Calculations with rev-vdW-DF2 in Quantum ESPRESSO 7.5 are used to find the strain along [001] under uniaxial stress at which GeSe (Pnma) has a uniaxial stress of −0.29 GPa, to within 0.03 GPa. Calculations are available for -1.5, -0.75, +0.75 and +1.5 % only.

At +1.5 %, the first run yields 0.27 GPa. It is known that more stretching needs more tensile stress. As the current value is too high, −0.75 % is run next and gives −0.15 GPa. Linear estimation from the last two results gives about −1.50 %. At −1.5 %, the nearest setting available, −0.30 GPa is obtained. This result lies within the tolerance, so no further runs are made.